The task is to find the share of As replaced by Sb at which Be2SiSnAs4 (I-4) has a maximum zone-centre vibration frequency of 528.6 cm⁻¹, to within 2.0 cm⁻¹, using calculations with PET-MAD-S 1.6 in UPET. You are limited to the settings 0, 25, 50, 75 and 100 %, and no runs can be made at values in between.

We begin with a run at 100 %, which gives 512.4 cm⁻¹. Run one took an extreme setting and fell short. Settings on one side are all that is left. Trying 75 % gives 528.6 cm⁻¹. This result is within the tolerance, which completes the search.